### Finding the shear strain between [001] and [100] that gives La2TiGeO7 (Cmc2_1) the wanted minimum direct gap

We look for the shear strain between [001] and [100] that gives La2TiGeO7 (Cmc2_1) a minimum direct gap of 2.666 eV, within 0.004 eV. Each run is a PBEsol calculation in GPAW. The available settings are 0, +1.5, +3 and +4.5 %. No other values can be used.

The first run is at 0 %. It gives 2.748 eV. Our first run took an end setting. The value came out too high. So we can only move in one direction. We try +3 % and get 2.712 eV. The result moved toward the target but did not reach it. So we go on to +4.5 % and get 2.668 eV. We are close enough to 2.666 eV now, so we stop. In total we made three runs.

All runs are collected in the following table, in the order in which they were made.

```
strain (%)  minimum direct gap (eV)
0                             2.748
3                             2.712
4.5                           2.668
```